Among 15 crystals of space group Amm2, a crystal with a transverse speed of sound of 3.831 km/s (tolerance 0.100 km/s) is sought. Each candidate is calculated separately with PBEsol in VASP. Known values of mean atomic mass for all candidates:

\begin{tabular}{lr}
\hline
candidate & mean atomic mass (u) \\
\hline
AlGa2InSb4 & 96.04 \\
Ta2MoCN2 & 82.98 \\
Ta2NbN3 & 82.80 \\
BaSrZr2O6 & 50.34 \\
La2InSi & 105.18 \\
Si7Ge & 33.65 \\
HfSi3C4 & 38.85 \\
ZrSi3C4 & 27.94 \\
HfPN3 & 50.30 \\
AlIn3As3P & 78.40 \\
Al3GaSb3As & 73.86 \\
Si5Ge2Sn & 50.55 \\
TaNb2CN2 & 67.80 \\
BaSiO3 & 42.68 \\
TiSi3C4 & 22.52 \\
\hline
\end{tabular}

Earlier results for crystals of space group Amm2 show that those with a higher mean atomic mass mostly have a lower transverse speed of sound. This guides the choice of candidates.

Candidate 1: Ta2NbN3. Calculated transverse speed of sound: 4.382 km/s.

Above target. Selecting a higher mean atomic mass: AlGa2InSb4, mean atomic mass 96.04 u, result 2.242 km/s.

The two most recent results, on a straight line, reach the target at a mean atomic mass of approximately 86.21 u. Calculated next: Ta2MoCN2 (82.98 u), with 3.873 km/s.

The value lies within the tolerance around the target of 3.831 km/s, so this crystal is the one sought.